Using r2SCAN in the unnamed code, I calculate the minimum optical phonon frequency of 16 crystals that contain silver one by one until one comes to 93.04 cm⁻¹, within 2.00 cm⁻¹. From earlier calculations I already know the volume per atom of every candidate:

```
candidate            volume per atom (Å³)
Mg2AlAgSe4 (I-42m)                 25.469
Al2CoAg (P4/mmm)                   13.792
Ag5Sn (R32)                        18.231
AgSi2P3 (Imm2)                     19.384
AgIrRuMo (P3m1)                    15.055
AgCSN (R3m)                        22.709
In2CuAgTe4 (I-4)                   32.143
SrZrAg2S4 (Cmm2)                   22.168
Al3AgAs2Se2 (P-4m2)                23.797
LiIn2AgS4 (I-4)                    23.735
BeAg2GeS4 (I-4)                    19.757
AgPd (WC type)                     15.984
Ag2O (Pn-3m)                       17.938
AgPd2Sn (P4/mmm)                   16.878
Al2CuAgTe4 (I-4)                   29.009
Ag5PS4Cl2 (Amm2)                   21.536
```

To pick candidates, I rely on what earlier results show for crystals that contain silver: those with a larger volume per atom mostly have a lower minimum optical phonon frequency.

1. I start with Mg2AlAgSe4. The calculation gives 47.54 cm⁻¹.
2. This is too low, so I take a crystal with a smaller volume per atom next: Al2CoAg, whose volume per atom is 13.792 Å³. It gives 91.92 cm⁻¹.

That fits 93.04 cm⁻¹ within the tolerance, and the search ends after two runs.